**Finding the strain along [0001] under uniaxial stress that gives AlBAs2 (R3m) a wanted volume per atom**

Calculations with LDA in VASP are used to determine the strain along [0001] under uniaxial stress at which the volume per atom of AlBAs2 (R3m) comes to 17.990 Å³, within a tolerance of 0.020 Å³. In answering it, we can draw only on calculations at -1.5, 0, +1.5 and +3 %, the settings at which runs are possible.

At 0 %, the initial run gives a value of 17.831 Å³.

The result up to this point is too low. It is known that stretching a crystal usually gives it more volume, so the setting has to be shifted accordingly, and with +1.5 % the calculation gives 17.990 Å³.

Since this is within the tolerance, no further runs are needed, and the search ends after two runs.